Reaching a wanted volume per atom in ZnO (zinc blende): a scan of the biaxial strain in the (111) plane

For ZnO (zinc blende), the biaxial strain in the (111) plane is varied until the volume per atom reaches 12.22 Å³ within 0.03 Å³, with each run calculated by PBEsol in VASP. At settings other than -1.5, 0, +1.5 and +3 %, no runs could be done.

Starting at 0 % gives a value of 11.84 Å³.

Up to this point the value was too low. It is known that stretching a crystal usually gives it more volume, so the search moved to +3 % and obtained 12.24 Å³. This is within the tolerance, so the search ended after two runs.